We look for the biaxial strain in the (001) plane that brings the mean nearest-neighbour distance of ZrO2 (Pca2_1) to 2.097 Å. A deviation of 0.001 Å is allowed. The method is rigid-ion Morse, in LAMMPS. The choice of setting is limited to -1, -0.5, 0, +0.5 and +1 %.

Start at 0 %. The result is 2.107 Å. The result is too high. Recall that stretching a crystal usually moves its atoms apart. We therefore try -1 % and get 2.097 Å. The value lies within the tolerance, so we stop.